## Search over share of Li replaced by Ag for a chosen static permittivity in Li3NbS4 (P-43m)

Search over the share of Li replaced by Ag for Li3NbS4 (P-43m), target static permittivity 4.51, tolerance 0.08. Method PBEsol, program VASP. The calculations can be done at 0, 33.3, 66.7 and 100 % and at no other settings.

Initial setting 100 %. Result: 5.60. The starting setting was the end of the available range, and its value was too high. The search can move in one direction only. Next: 33.3 %, giving 4.49. That meets the target 4.51 within tolerance. Search stopped after two runs.